Target: a maximum zone-centre phonon frequency without LO shift of 385 cm⁻¹ for Al5GaAs6 (Pmm2), within 1 cm⁻¹, reached by adjusting the biaxial strain in the (001) plane. Each run is a PBEsol calculation in VASP 6.6.1. Runs are restricted to the settings -1.2, 0, +1.2 and +2.4 %.

First, +1.2 % is tried, giving 370 cm⁻¹. Too low. Since one run does not show which way to go, 0 % is tried next and gives 378 cm⁻¹.

A straight line through the last two runs reaches the target at about -1.1 %. The nearest available setting, -1.2 %, gives 385 cm⁻¹. The target of 385 cm⁻¹ is met within the tolerance. The search is complete after three runs.